I ran PBE in VASP 6.6.1 to find the pressure at which SrCaTi2O6 (P4/mmm) reaches a mean nearest-neighbour distance of 2.1076 Å. The tolerance was 0.0010 Å. At the moment the only settings I can compute are 0, 1.5, 3 and 6 GPa.

Starting at 0 GPa, I got 2.1104 Å.

Right now the value is too high. Since pressure usually brings the atoms closer together, I moved to 1.5 GPa. The value there is 2.1045 Å. The target of 2.1076 Å lies between the results for 0 GPa and 1.5 GPa. These two are neighbouring settings. Neither result is within the tolerance. The closer one is 0 GPa, with 2.1104 Å. A straight line between the two results would reach the target at about 0.7 GPa.